# Matching a target effective hole mass within crystals that contain cadmium

I looked for a crystal among 8 crystals that contain cadmium whose effective hole mass is 2.13 mₑ, allowing 0.08 mₑ either way, using revPBE+D3(BJ) in CP2K on one candidate at a time.

For reference, here is the band gap of every candidate from earlier calculations.

| candidate | band gap (eV) |
|---|---|
| Mg3CdF8 (C2/m) | 5.2 |
| Cd5TeSe4 (I-4m2) | 0.6 |
| ZnCdTe2 (R3m) | 0.8 |
| CdPbTeSe (P3m1) | 0.6 |
| Zn2Cd3SeS4 (R3m) | 0.7 |
| Zn5CdSeS5 (P3m1) | 1.4 |
| MgZnCd2Te4 (I-4) | 1.3 |
| Zn3CdF8 (C2/m) | 3.2 |

I rely on a trend seen in earlier results for crystals that contain cadmium: those with a larger band gap mostly have a larger effective hole mass.

Starting with Zn2Cd3SeS4, I obtain an effective hole mass of 0.39 mₑ. The value falls short, so the next candidate is Zn5CdSeS5, with the larger band gap of 1.4 eV. I get 0.43 mₑ. To bring the value up I go to a larger band gap: Zn3CdF8 at 3.2 eV gives 2.17 mₑ. This crystal meets the target within the tolerance, and I stopped after three runs.